Locating a crystal with a given mean nearest-neighbour distance among crystals that contain molybdenum

We have 13 crystals that contain molybdenum and want one with a mean nearest-neighbour distance of 2.77 Å, give or take 0.03 Å. The mean nearest-neighbour distance is obtained from PBE calculations in SIESTA, for one candidate after another. We already have the mean atomic mass for all candidates. These values are listed here.

\begin{tabular}{lrr}
\hline
candidate & structure & mean atomic mass (u) \\
\hline
Nb2WMoO8 & Pmmm & 49.47 \\
AlAgMo2O8 & P2 & 37.90 \\
Ti3Mo4 & C2/m & 75.34 \\
TiMoN2 & P-3m1 & 42.96 \\
MoN & rock salt & 54.98 \\
Ru3Mo & P-6m2 & 99.79 \\
AlNi2Cu2IrMo2 & Pmmm & 81.95 \\
VMo2N3 & P-3m1 & 47.48 \\
TaMoCN & P3m1 & 75.73 \\
TiRu2Mo & P4/mmm & 86.49 \\
TiTaMo2 & Heusler & 105.18 \\
NbMo2CN2 & P-6m2 & 54.14 \\
HfMoN2 & Pmm2 & 75.61 \\
\hline
\end{tabular}

Among crystals that contain molybdenum, a higher mean atomic mass has mostly gone together with a larger mean nearest-neighbour distance in earlier results, and we use this to choose.

We start with Ru3Mo, whose mean nearest-neighbour distance comes out as 2.68 Å. The result lies below the target. We therefore move to TiTaMo2, with a higher mean atomic mass of 105.18 u, and obtain 2.78 Å. The search is therefore over: this crystal meets the requirement.